The aim is to find, among 17 cadmium-doped crystals, one with a substitution energy of 6.364 eV (tolerance 0.200 eV). Each candidate is calculated in turn with PBEsol in VASP. Earlier calculations give the change in volume per atom of each candidate:

| candidate | crystal structure | defect | change in volume (%) |
|---|---|---|---|
| YScGaN3 | P3m1 | Cd-doped, cell of 24 atoms | 2.7 |
| ScGa2InO6 | R3 | Cd-doped, cell of 40 atoms | 2.2 |
| TiNbAlC | P-6m2 | Cd-doped, cell of 32 atoms | 1.1 |
| ScZr2InN4 | R3m | Cd-doped, cell of 32 atoms | 0.4 |
| Al5CoW2 | P4/mmm | Cd-doped, cell of 32 atoms | 1.2 |
| Ga4PN3 | P3m1 | Cd-doped, cell of 32 atoms | 1.5 |
| Al2In2Sb3As | Pmm2 | Cd-doped, cell of 32 atoms | -0.4 |
| InAgSe2 | R-3m | Cd-doped, cell of 28 atoms | -0.4 |
| Lu2MgS4 | spinel | Cd-doped, cell of 28 atoms | 0.7 |
| AlB2N3 | I-4m2 | Cd-doped, cell of 30 atoms | 2.9 |
| Al2GaInSb4 | Cm | Cd-doped, cell of 32 atoms | -0.4 |
| CaHgBi | half-Heusler | Cd-doped, cell of 24 atoms | 0.1 |
| YCu | CsCl type | Cd-doped, cell of 32 atoms | 1.5 |
| ScAl2 | cubic Laves | Cd-doped, cell of 24 atoms | 1.1 |
| Li3Ga2Ag3 | P-6m2 | Cd-doped, cell of 24 atoms | 1.3 |
| AlGa2N3 | Immm | Cd-doped, cell of 30 atoms | 2.9 |
| K2SnAs2S6 | P-3 | Cd-doped, cell of 33 atoms | -1.2 |

Earlier results show that, for cadmium-doped crystals, the substitution energy is mostly higher when the change in volume per atom is larger. This guides which candidate comes next. The search begins with Cd-doped YCu, at -0.052 eV. Since the value is too low, we pick Cd-doped AlB2N3 with its larger change in volume per atom (2.9 %) and obtain 6.387 eV. That matches 6.364 eV within tolerance, and this crystal is the one looked for, found after two runs.